At what biaxial strain in the (0001) plane does the minimum optical phonon frequency of NaAgBrCl (R3m) reach 43 cm⁻¹, within 1 cm⁻¹? We answer this with MACE-MPA-0 calculations in MACE. Only 0, +1, +2 and +3 % can be used as settings for the runs.

A first calculation at 0 % yields 46 cm⁻¹. Starting from an extreme setting gave a value above the target. That leaves only the settings on one side, and +1 % comes next, at 43 cm⁻¹. That falls within the tolerance, which ends the search after two runs.